Aim of these runs: find the pressure at which the minimum direct gap of Na3Sb (P6_3/mmc) comes to 1.04 eV within 0.01 eV. Method: r2SCAN, program: GPAW. Runs are possible at 0, 0.5, 1 and 1.5 GPa only, so I have to work with those points.

At 1 GPa the first run gives 1.10 eV.

Too high, and the direction is unknown after one run. Second run at 0 GPa: 0.98 eV.

A straight line through the last two runs reaches the target at about 0.50 GPa. The nearest available setting is 0.5 GPa, which gives 1.04 eV.

This is close enough to 1.04 eV, and the search ends.